# Dependence of the lattice parameter a of ScTaO4 (Pc) on pressure

The aim was to find the pressure that brings the lattice parameter a of ScTaO4 (Pc) to 4.8383 Å, within 0.0070 Å. The calculations used vdW-DF-C09 in SIESTA. Runs can be performed at 0, 3, 6 and 12 GPa, and at no other setting.

We started at 0 GPa and obtained 4.9891 Å. So far the result is too high. It is known that pressure usually shortens the lattice parameters. The search therefore moves to 6 GPa. There the value is 4.9107 Å.

A linear estimate from the last two runs places the target near 11.5 GPa. We used the nearest available setting, 12 GPa, and obtained 4.8416 Å. This lies within the tolerance of the target value. No further runs are needed.